Using PET-OMat-S in UPET, we look for the biaxial strain in the (100) plane that brings the density of Ti2NbWO8 (Pm) to 5.99 g/cm³, within 0.01 g/cm³. We treat the settings as a discrete list: 0, +1.2, +2.4 and +3.6 %. A run at any value outside this list is not possible.

At +3.6 %, our first run yields 5.87 g/cm³. The value so far is too low. Since stretching a crystal usually lowers its density, we move to +1.2 %, which gives 5.96 g/cm³.

A straight line through the last two runs reaches the target at about +0.4 %. The nearest available setting is 0 %, which gives 6.01 g/cm³. The target, 5.99 g/cm³, lies between the results for 0 % and +1.2 %, but neither is within the tolerance. The closest is 0 %, with 6.01 g/cm³. A straight line between the two results reaches the target at about +0.5 %.

We now collect the runs above in one table, keeping the order in which they ran.

```
strain (%)  density (g/cm³)
3.6                    5.87
1.2                    5.96
0                      6.01
```